## The mean nearest-neighbour distance of crystals that contain strontium and the search for a match

There are 11 crystals that contain strontium to choose from. We want one with a mean nearest-neighbour distance of 2.28 Å, give or take 0.02 Å. Each candidate is calculated in turn with MACE-MPA-0 in MACE 0.3.16.

The mean atomic mass of every candidate is already known. The table lists it.

```
candidate   structure  mean atomic mass (u)
SrTiO3           Imma                 36.70
Sr2ZrSnO6        Pmm2                 48.12
SrMgCuP2         P3m1                 47.48
BaSr3O4         Pm-3m                 58.02
SrSnO3         P4/mbm                 50.87
SrTaNO2        I4/mcm                 62.91
Sr2ZrFeO6       Fm-3m                 41.83
BaSrHfPbO6       Pmmm                 70.66
SrTiRu2Si2       P4mm                 65.63
Sr2CdPt2         Immm                135.56
SrCaGaSbO6        I-4                 41.52
```

For crystals that contain strontium, earlier results point one way. When the mean atomic mass is higher, the mean nearest-neighbour distance is mostly larger too. That helps decide which candidate to try. The first candidate is Sr2ZrFeO6. Its mean nearest-neighbour distance comes out at 2.15 Å. To bring the value up, we need a higher mean atomic mass. SrSnO3 has 50.87 u and gives 2.19 Å. Draw a straight line through the last two points. It reaches the target at a mean atomic mass of roughly 71.21 u. BaSrHfPbO6, at 70.66 u, is the closest match left. It gives 2.27 Å. The result is within the tolerance of the target value. This crystal is the answer.